**Crystals of three elements: locating a target quasiparticle mass enhancement**

Which of 11 crystals of three elements has a quasiparticle mass enhancement of 1.114, within 0.030? Candidates are calculated one after another with PBEsol+DMFT in w2dynamics 1.1.5 on the bands of Quantum ESPRESSO 7.5. Relaxed structures served as input, obtained beforehand with r2SCAN. The calculations assume a paramagnet at 600 K.

Earlier calculations give the maximum lasting d-shell moment of each candidate, as listed below.

| candidate | max. lasting moment of a d shell (μB) |
|---|---|
| TiTaGe (I4/mmm) | 0.12 |
| CuAsN2 (P1) | 0.03 |
| Ba2NbO4 (I4/mmm) | 0.38 |
| HfV3Co4 (Im-3m) | 0.77 |
| HfMoSi (Ima2) | 0.12 |
| IrRu3O8 (Immm) | 0.96 |
| Ta2NbC3 (P-3m1) | 0.06 |
| TiCoN2 (P3m1) | 0.65 |
| AlNi2Cu (P4/mmm) | 0.02 |
| Mo2SiGe3 (Amm2) | 0.06 |
| Al4CoIr2 (R-3m) | 0.26 |

Among crystals of three elements, a larger maximum lasting d-shell moment has mostly gone with a larger quasiparticle mass enhancement in earlier results, and the search uses this to choose. Starting with Ta2NbC3 gives 1.022. Since the result falls short of the target, TiTaGe follows, its maximum lasting d-shell moment being larger at 0.12 μB. The result is 1.111. That value meets the target of 1.114, so this crystal is the one looked for.